### Search over share of Se replaced by S for a target lattice parameter b of CdPbTeSe (R3m)

This search looks for the share of Se replaced by S that gives CdPbTeSe (R3m) a lattice parameter b of 4.336 Å ± 0.005 Å. The runs are made with RPBE in SIESTA 5.4.2. Runs are possible only at 0, 33.3, 66.7 and 100 %.

A first calculation at 33.3 % yields 4.395 Å. The value is above the target. With one point the direction is unknown. A second run at 0 % gives 4.433 Å. Joined by a straight line, the last two runs reach the target at about 85 %. So the next run is at 100 %, the nearest setting available. It gives 4.334 Å. This lies within the tolerance. The search ends after three runs.